For BaTe (rock salt), the aim is a band gap of 1.55 eV, within 0.01 eV. The question is what strain along [001] under uniaxial stress gets there, and PBEsol calculations in Elk 10.4.9 answer it. The atoms sit where a prior relaxation with PBE placed them. The search is confined to -2.4, -1.2, 0, +1.2 and +2.4 %, as these are the only settings at which runs can be made.

The search opens at 0 %, with a result of 1.59 eV. The value is above the target. With a single point the direction is unclear, so the next run is at −2.4 %, giving 1.51 eV. Going by a straight line through the last two runs, the target should be near −1.2 %. The nearest setting, −1.2 %, produces 1.55 eV. That is within the tolerance, so the search ends after three runs.